Sought: the biaxial strain in the (0001) plane at which the band gap of MoS2 (P6_3/mmc) reaches 0.65 eV, within 0.02 eV. This is answered by calculations with r2SCAN in Quantum ESPRESSO. A separate PBE+D3(BJ) relaxation preceded these calculations. Runs are restricted to the settings 0, +1.2, +2.4 and +3.6 %.

At 0 %, the first result is 0.89 eV.

An extreme setting was used first and produced a result above the target. Only one side of the range is left to search. +2.4 % gave 0.66 eV. The target of 0.65 eV is met within the tolerance. The search is complete after two runs.